### Selecting from crystals of space group I4/mmm that contain nitrogen by density

Target: a density of 8.1 g/cm³ ± 0.3 g/cm³, sought among 12 crystals of space group I4/mmm that contain nitrogen. Each candidate is a separate PET-OMat-S calculation in UPET 0.3.1.

The table below gives the known mean atomic mass for every candidate.

\begin{tabular}{lr}
\hline
candidate & mean atomic mass (u) \\
\hline
Zr2AlN3 & 41.91 \\
Ti2Nb2CN3 & 41.95 \\
Ti3Nb2N5 & 39.94 \\
Ca2ZnN2 & 34.71 \\
MgHf4ZnI2N6 & 81.53 \\
HfMo2CN2 & 68.40 \\
Sc3Al2N5 & 25.89 \\
MoN & 54.98 \\
Hf2TiCN2 & 74.15 \\
ZrNb2CN2 & 52.84 \\
ZrMo2CN2 & 53.86 \\
Al3InN4 & 31.47 \\
\hline
\end{tabular}

Earlier results for crystals of space group I4/mmm that contain nitrogen show that those with a higher mean atomic mass mostly have a higher density, and this guided the choice of candidates.

First candidate: Al3InN4, 5.4 g/cm³. The value is below the target, so ZrNb2CN2 is chosen for its higher mean atomic mass of 52.84 u. Its result is 7.5 g/cm³. Draw a straight line through the last two results. It reaches the target near a mean atomic mass of 58.95 u. The closest remaining candidate is MoN (54.98 u), and it gives 7.9 g/cm³. The search ends with this crystal, whose result is within the tolerance.